## Matching a wanted volume per atom for Al3GaB2N6 (P3m1) by adjusting the pressure

Question: at which pressure does the volume per atom of Al3GaB2N6 (P3m1) reach 8.708 Å³, within 0.020 Å³? We answer it with calculations using PET-MAD-S 1.6 in UPET. The available settings are 0, 4, 8 and 12 GPa. There are no runs at any other setting.

First run, at 0 GPa: 9.110 Å³.

We know that pressure lowers the volume per atom. With the current value too high, that points to 4 GPa, and the run there gives 8.960 Å³.

On a straight line through the last two results, the target sits at about 10.7 GPa. At 12 GPa, the nearest setting, we get 8.696 Å³.

That meets the target of 8.708 Å³ within the tolerance, which ends the search.

All runs so far, in the sequence in which they were made, are collected below.

| pressure (GPa) | volume per atom (Å³) |
|---|---|
| 0 | 9.110 |
| 4 | 8.960 |
| 12 | 8.696 |